For MnCoF4 (Cmm2), the strain along [010] under uniaxial stress is sought at which the uniaxial stress equals 1.39 GPa within 0.20 GPa. All runs use PBE in VASP. Of all possible settings, only -1.6, -0.8, +0.8 and +1.6 % are covered by calculations.

The search begins at −1.6 %, with a result of −2.22 GPa. The value so far is too low. Since more stretching needs more tensile stress, the next setting is −0.8 %, on the side this points to. It gives −1.08 GPa. A straight line through the last two runs reaches the target at about +0.93 %. The nearest available setting is +0.8 %, which gives 1.01 GPa. A further step in the same direction, to +1.6 %, returns 1.97 GPa. Between +0.8 % and +1.6 %, which are neighbours among the available settings, the result passes through 1.39 GPa, yet neither run lands within the tolerance. The search ends with +0.8 % as the closest, at 1.01 GPa. Interpolating linearly gives about +1.12 %.